The task is to find the shear strain between [11-20] and [1-100] at which SnS2 (CdI2 type) has a mean nearest-neighbour distance of 2.5389 Å, to within 0.0020 Å. The answer is sought through r2SCAN+D3(BJ) calculations in VASP. Runs can be performed only at 0, +1.5, +3 and +4.5 %.

A first run at 0 % gives 2.5688 Å. At the extreme setting used first, the value was too high. This leaves only the settings on one side to be tried. The run at +3 % gives 2.5480 Å.

A straight line through the last two runs reaches the target at about +4.3 %. The nearest available setting, +4.5 %, gives 2.5379 Å. The result meets the target within the tolerance, and the search stops here, after three runs.